**Sulfur vacancies with a prescribed defect formation energy**

The target is a defect formation energy of 1.99 eV, within 0.10 eV, among 13 sulfur vacancies. Each candidate is calculated in turn with r2SCAN+D3(BJ), using VASP. Each candidate's maximum shift of a host atom, taken from earlier calculations, is shown in the following table.

| candidate | crystal structure | defect | max. shift of a host atom (Å) |
|---|---|---|---|
| Hf2SnS6 | P-3m1 | S vacancy (site 1 of 3), cell of 35 atoms | 0.1 |
| HfSnS4 | P3m1 | S vacancy (site 1 of 4), cell of 23 atoms | 0.6 |
| Ta2WMoS8 | Pmm2 | S vacancy (next to 1 Mo and 2 Ta), cell of 23 atoms | 0.1 |
| W4TeS7 | P3m1 | S vacancy (site 3 of 7), cell of 35 atoms | 0.0 |
| Hf3SeS5 | P3m1 | S vacancy (site 2 of 5), cell of 35 atoms | 0.1 |
| NbGaSe2S2 | Pm | S vacancy (2-fold site), cell of 23 atoms | 0.8 |
| TaWSe3S | P3m1 | S vacancy, cell of 23 atoms | 0.0 |
| Ga4Se3S | P3m1 | S vacancy, cell of 31 atoms | 0.1 |
| Hf2Se3S | P3m1 | S vacancy, cell of 23 atoms | 0.1 |
| Hf3TiS8 | P2/m | S vacancy (site 1 of 3), cell of 23 atoms | 0.4 |
| HfNbS4 | P-3m1 | S vacancy (next to 3 Hf), cell of 23 atoms | 0.0 |
| TiSnSeS3 | P3m1 | S vacancy (site 2 of 6), cell of 35 atoms | 0.7 |
| NbW2MoS8 | P3m1 | S vacancy (site 5 of 8), cell of 35 atoms | 0.1 |

Among sulfur vacancies, a larger maximum shift of a host atom has mostly gone with a lower defect formation energy in earlier results, and the search uses this to choose.

The S vacancy in Hf3TiS8 comes first. Its defect formation energy is 3.47 eV. With the result too high, the S vacancy in TiSnSeS3 is chosen for its larger maximum shift of a host atom of 0.7 Å. It returns 1.98 eV. This is the crystal the search was looking for, found after two runs.